Which of 14 films that contain gallium has an electron affinity of 3.96 eV, within 0.05 eV? The electron affinity is calculated with revPBE+D3(BJ) in CP2K 2026.2 for one candidate at a time. The structures used here had been relaxed beforehand with PBEsol. Earlier calculations provide the band gap for every candidate, as collected in the following table.

| candidate | crystal structure | film | band gap (eV) |
|---|---|---|---|
| AlGaSbP(11-20) | R3m | 8.2 Å | 0.98 |
| Ga2Se3(010) | – | 12 Å, Se at the surface | 1.34 |
| La2AlGaO6(100) | I4/m | 8.1 Å | 3.32 |
| GaAlAs2(11-20) | R3m | 6.0 Å | 0.28 |
| Ga2InN3(100) | Cmc2_1 | 14.9 Å | 1.27 |
| GaN(10-10) | wurtzite | 11.0 Å | 1.70 |
| GaIn3AsN3(11-20) | P3m1 | 3.6 Å | 1.47 |
| Al2Ga2InAs5(100) | I-4m2 | 4.1 Å | 1.45 |
| Ga3InAs2P2(010) | Cm | 8.0 Å | 1.22 |
| Ga2O3(100) | C2/m | 17.9 Å | 2.33 |
| AlGaBP3(010) | Imm2 | 3.6 Å | 1.32 |
| AlGa2In2P5(11-20) | R3m | 7.9 Å | 1.41 |
| GaAlP2(010) | Pmc2_1 | 13.3 Å | 1.72 |
| InGaZnO4(11-20) | R3m | 5.0 Å | 1.26 |

The choice is guided by earlier results for films that contain gallium: in these, a larger band gap mostly comes with a smaller electron affinity.

Calculated first, GaAlP2(010) gives 3.68 eV. That is too low, so a crystal with a smaller band gap comes next: Ga2Se3(010), whose band gap is 1.34 eV. It gives 3.92 eV. The crystal thus meets the target within the tolerance, and the search ended.